Aim: find which of 10 crystals that contain aluminium reaches an estimated Vickers hardness of 4.0 GPa, give or take 0.2 GPa. Method MACE-MPA-0, program MACE, one crystal at a time.

Earlier calculations give the following bulk modulus for the candidates:

| candidate | structure | bulk modulus (GPa) |
|---|---|---|
| Al2InAs3 | Cm | 68 |
| AlIn2N3 | I-4m2 | 137 |
| GaAlP2 | P3m1 | 87 |
| Al7Sb3P4 | R3m | 73 |
| AlGaIn2N4 | P-42m | 132 |
| AlGa3In2As5P | Cm | 61 |
| AlGa2P3 | I-4m2 | 85 |
| AlIn2P2N | Pm | 79 |
| AlGa4P5 | I-4 | 83 |
| AlGa2Sb3 | I-4m2 | 50 |

My choice follows earlier results for crystals that contain aluminium, in which a higher bulk modulus mostly came with a higher estimated Vickers hardness.

I start with AlGa2P3: 6.4 GPa.

The result is too high. Next is AlGa2Sb3, with a bulk modulus of 50 GPa, which is lower. It gives 3.9 GPa.

This is the crystal sought. Search finished after two runs.